Calculations with PET-OMat-S in UPET are used to find which of 11 crystals that contain yttrium has a shear modulus of 97.35 GPa to within 3.00 GPa, treating one candidate at a time.

The following table gives, for each candidate, the formation energy taken from earlier calculations.

| candidate | formation energy (eV/atom) |
|---|---|
| YTi2N (P6_3/mmc) | −0.782 |
| Y2NiSi3 (P-6m2) | −0.714 |
| Li4YNbN4 (P2/m) | −0.969 |
| Y2Sc2Si3 (P-6m2) | −0.391 |
| YInN2 (Cm) | −0.773 |
| YScAlGaN4 (Pm) | −1.233 |
| Y3Sc4GaN8 (Pmmm) | −1.569 |
| Y2Sc2InN5 (R-3m) | −1.408 |
| Y3TlC (Pm-3m) | −0.538 |
| Y2Sc6CN (Fm-3m) | −0.329 |
| YIn2N3 (P-3m1) | −0.431 |

Earlier results show a trend for crystals that contain yttrium: those with a higher formation energy mostly have a lower shear modulus. Candidates are chosen with this in mind.

For YIn2N3, the first candidate, the result is 84.54 GPa. Since the value falls short of the target, the next candidate should have a lower formation energy. The calculation for Y3TlC, whose formation energy is −0.538 eV/atom, gives 63.86 GPa. The result for Y3TlC moved away from the target, contrary to the rule of thumb, which shows that the formation energy is not the only factor. The search continues. Because the result lies below the target, the choice falls on a crystal with a lower formation energy, namely Li4YNbN4 (−0.969 eV/atom). The calculated value is 96.92 GPa. With this result inside the tolerance, the search identifies this crystal as the one sought.